### Search over biaxial strain in the (001) plane for a chosen density of Si3GeSnC3 (Cm)

Target for Si3GeSnC3 (Cm): a density of 4.51 g/cm³, within 0.01 g/cm³. I vary the biaxial strain in the (001) plane and calculate each setting with PBEsol in VASP. The settings available to me are 0, +0.75, +1.5 and +2.25 %, and no others.

I start at 0 %, which gives 4.63 g/cm³. The last result is too high, and stretching a crystal usually lowers its density. I therefore chose +0.75 % as the next setting. Result: 4.58 g/cm³. A straight line through the last two runs reaches the target at about +1.80 %. The nearest available setting is +1.5 %, which gives 4.54 g/cm³. The linear estimate from the last two runs is about +2.06 %. Nearest setting available: +2.25 %. Result: 4.50 g/cm³. That is inside the tolerance, and I need no further runs.

Table of all runs so far, in the order made:

| strain (%) | density (g/cm³) |
|---|---|
| 0 | 4.63 |
| 0.75 | 4.58 |
| 1.5 | 4.54 |
| 2.25 | 4.50 |